The question here is which of 15 crystals of three elements has a minimum direct gap of 1.3 eV, within 0.2 eV. The minimum direct gap is calculated with HSE06+D3 in VASP, for one candidate at a time. The candidates are listed below together with their mean atomic mass, which is known already.

```
candidate  structure  mean atomic mass (u)
H7C11N        P2_1/c                  8.06
V2Pd3S8        P-3m1                 52.12
Al2TeSe        P-6m2                 65.13
H3C4S         P2_1/c                 10.39
CuCN            P6mm                 29.85
CdH6C2        P2_1/c                 15.83
H2C7S6           P-1                 18.56
MgSc2Se4        R-3m                 61.44
SiH3F         P2_1/c                 10.02
InBiTe3          R3m                141.32
AlSbBr6         C2/m                 78.52
NbAlF8          Amm2                 27.19
Cu2SnCl6         R-3                 50.94
SiSbTe3          R-3                106.53
NbInF8          Amm2                 35.97
```

Earlier results for crystals of three elements show that those with a higher mean atomic mass mostly have a smaller minimum direct gap. This guides the choice among the candidates.

The search starts with AlSbBr6, and the result is 3.7 eV.

To bring the result down, a crystal with a higher mean atomic mass is chosen, namely InBiTe3 at 141.32 u, and it yields 1.3 eV.

That agrees with 1.3 eV within the tolerance, so this crystal is the one we were looking for.